# Which of the crystals of three elements has the minimum direct gap we want?

Here we have 11 crystals of three elements, and we look for one with a minimum direct gap of 3.04 eV, within 0.10 eV. The minimum direct gap is calculated for one candidate at a time with HSEsol in VASP. The crystal structures themselves come from an earlier relaxation with PBEsol, a separate method. We already have the mean atomic mass for all candidates, as listed here:

| candidate | mean atomic mass (u) |
|---|---|
| NaHO (R3m) | 13 |
| LiGe2N3 (Cmc2_1) | 32 |
| Zn6Te5Se (Cm) | 92 |
| GaInSb2 (R3m) | 107 |
| MgP2O6 (P4_2/mnm) | 20 |
| NaBeAs (P6_3/mmc) | 36 |
| SiCO4 (F-43m) | 17 |
| CuScO2 (P6_3/mmc) | 35 |
| ZrGeO4 (Cmmm) | 38 |
| Al2AsP (R3m) | 40 |
| Si3GeC4 (P3m1) | 26 |

Here is a helpful pattern from earlier results: among crystals of three elements, the minimum direct gap mostly falls as the mean atomic mass rises. So we let the mean atomic mass guide our choice.

For LiGe2N3, the first one we try, the minimum direct gap is 4.30 eV.

Too high. So we look for a higher mean atomic mass and choose Al2AsP, at 40 u. Its result is 2.93 eV.

A linear estimate based on the last two results points to a mean atomic mass of about 39 u. We pick ZrGeO4, whose mean atomic mass of 38 u is nearest among the remaining crystals, and get 3.01 eV.

This crystal matches the target of 3.04 eV, so we are done after three runs.